**Adjusting pressure to reach a target lattice parameter a in Al2SbP (P-4m2)**

The aim is to find the pressure at which the lattice parameter a of Al2SbP (P-4m2) reaches 4.02 Å, within 0.01 Å, using PET-OMAD-S+D3(BJ) calculations in UPET. For now, the runs are limited to the settings 0, 1, 2 and 4 GPa.

The first run, at 0 GPa, gives 4.06 Å. So far the result is too high. It is known that pressure usually shortens the lattice parameters. Following this, the search moves to 1 GPa and obtains 4.04 Å. From the last two runs, a straight line puts the target at about 2.0 GPa. Closest to that is 2 GPa, with a result of 4.02 Å. The search is complete after three runs, since the value meets the tolerance.